HfPtS4 (P2/m): the biaxial strain in the (100) plane that gives a wanted band gap

Question: which biaxial strain in the (100) plane gives HfPtS4 (P2/m) a band gap of 1.15 eV, to within 0.01 eV? Runs with GPAW 26.7.0 at the HSE06@PBE level settle it. Relaxation of the structures was done earlier with PBE+D3(BJ). We can run at 0, +0.8, +1.6 and +2.4 % and at no other setting.

First result: 1.31 eV, at 0 %. Since the first run was already at an end of the range and came out too high, all remaining settings lie on one side. +0.8 % is next and gives 1.27 eV. Continuing in the same direction to +1.6 % gives 1.21 eV, since the last step was not enough. A straight line through the last two runs reaches the target near +2.40 %. The nearest available setting, +2.4 %, gives 1.15 eV. At +2.4 %, 1.15 eV meets the target of 1.15 eV, after four runs.